## Crystals that contain germanium with a prescribed effective hole mass

The search covers 14 crystals that contain germanium, with an effective hole mass of 2.503 mₑ, within 0.080 mₑ, as the aim. One candidate at a time is calculated with r2SCAN+D3(BJ) in GPAW 26.7.0. Earlier calculations give the minimum direct gap of each candidate, as listed in the table below.

| candidate | structure | minimum direct gap (eV) |
|---|---|---|
| CsGeI2Br | P4/mmm | 0.491 |
| Ge3Bi2O9 | P6_3/m | 3.639 |
| GeSnSe2S2 | C2/m | 0.766 |
| GeBr4 | P-43m | 2.742 |
| Ge2H2O3 | R-3 | 5.239 |
| GeSn3Se4S4 | P-3m1 | 0.785 |
| Al2GeSe | I-42d | 1.710 |
| Al2Ge4O11 | P-1 | 2.968 |
| GeSn2Se6 | P-31m | 1.033 |
| GeSnO3 | C2/m | 1.204 |
| GeBiTe3 | R-3 | 0.632 |
| Ge2CO2 | I-4m2 | 1.985 |
| GeSn2Se5S | Cm | 0.785 |
| GeSiC2 | P-6m2 | 1.933 |

In crystals that contain germanium, as earlier results show, the effective hole mass mostly rises with the minimum direct gap, being larger where the minimum direct gap is larger, and the choice follows this.

Starting with GeSn2Se5S, the result is 0.854 mₑ.

The result is too low, which points to a larger minimum direct gap. The next candidate is therefore Al2Ge4O11, with a minimum direct gap of 2.968 eV, and it gives 3.271 mₑ.

A straight line through the last two results puts the target at a minimum direct gap of about 2.274 eV. Of the crystals left, Ge2CO2 comes nearest, at 1.985 eV, and gives 0.648 mₑ.

Drawn through the last two results, a straight line meets the target at a minimum direct gap of about 2.680 eV. Nearest among those left is GeBr4, at 2.742 eV. It yields 2.519 mₑ.

With this value inside the tolerance, the search is complete after four runs.